The question is at which strain along [0001] under uniaxial stress the mean nearest-neighbour distance of TiTa2C3 (P-3m1) reaches 2.1986 Å, within 0.0007 Å. I answer it with PBE calculations in VASP. Keep in mind that the setup allows -3.6, -2.4, -1.2 and 0 % and nothing else.

Starting at 0 %, I get a value of 2.2119 Å.

At this point the result is too high, and stretching a crystal usually moves its atoms apart. That points to −2.4 %, and the run there gives 2.2028 Å.

A straight line through the last two results points to about −3.5 %. I run −3.6 %, the closest setting available, and it gives 2.1986 Å.

This lies within the tolerance, so I stop the search.